Which of the crystals that contain indium has the effective electron mass I am after

I want to find which of 11 crystals that contain indium has an effective electron mass of 0.22 mₑ, within 0.01 mₑ. I calculate the effective electron mass for one candidate at a time with LDA in CP2K 2026.2.

From earlier calculations I already have the minimum direct gap of each candidate:

```
candidate,structure,minimum direct gap (eV)
GaInB2N4,Pm,0.78
Ga2InP3,Cm,1.01
InAlN2,R3m,0.98
Al2GaIn2Sb5,Imm2,0.43
ScGa2InO6,P-3m1,2.37
AlGa2InSe6,Cm,1.04
In4SeS3,Pm,1.25
InBPN,P-6m2,0.83
Al2GaIn2N5,Cm,1.33
In4Si3O12,I-43d,1.36
Al4InSbAs4,Imm2,0.94
```

For crystals that contain indium, earlier results suggest that when the minimum direct gap is larger, the effective electron mass is mostly larger as well. That guides my next pick. The first candidate is InAlN2, and its effective electron mass comes out as 0.15 mₑ. Too low. I moved to In4Si3O12, whose minimum direct gap is larger (1.36 eV), and got 0.29 mₑ. By a straight line through the last two points, the target lies at a minimum direct gap of about 1.17 eV. Of the candidates left, In4SeS3 is closest with 1.25 eV. It gives 0.22 mₑ. That matches 0.22 mₑ within tolerance, so I have my crystal.